Using PBE in VASP, I look for the biaxial strain in the (001) plane at which WP2 (Cmc2_1) reaches a density of 8.984 g/cm³, within 0.030 g/cm³. The settings I can compute are limited to -2.4, -1.2, 0, +1.2 and +2.4 %.

I start at 0 % and obtain 9.128 g/cm³. So far the result is too high. Because stretching a crystal usually lowers its density, the next run used +2.4 %. It gives 8.845 g/cm³. From a straight line through the last two points, the target lies at roughly +1.2 %. I use +1.2 % and get 8.986 g/cm³. It matches the target of 8.984 g/cm³ within the tolerance. Search complete.